I tried to identify which of 13 crystals that contain phosphorus has a minimum direct gap matching 4.701 eV within 0.100 eV. For this I ran PW91 calculations in SIESTA, one candidate at a time. Before these calculations, I had relaxed the crystal structures with PBE.

Since the mean atomic mass was already available for all candidates, I collected it in this table.

| candidate | structure | mean atomic mass (u) |
|---|---|---|
| Ga6P5N | C222 | 48.9 |
| AlP | zinc blende | 29.0 |
| GaInP2 | R3m | 61.6 |
| Ga4As3P | R3m | 66.8 |
| AlGaBP3 | C222_1 | 33.4 |
| Ga5As2P3 | R3m | 59.1 |
| GaIn3P4 | Cm | 67.3 |
| Zn2P2O7 | C2/m | 27.7 |
| CoP2 | P2_1/c | 40.3 |
| ZnP2O6 | C2/c | 24.8 |
| SrCd2P2 | P-3m1 | 74.9 |
| AlB2P3 | P3m1 | 23.6 |
| AlGa3AsP3 | Amm2 | 50.5 |

Among crystals that contain phosphorus, a higher mean atomic mass mostly goes with a smaller minimum direct gap, according to earlier results. This helped me decide which candidate to try.

My first calculation was for SrCd2P2, with a result of 0.772 eV. Since the result was below the target, I moved to a lower mean atomic mass and tried ZnP2O6 (24.8 u), which gave 4.633 eV. This crystal matches the target of 4.701 eV within the tolerance, which ended my search.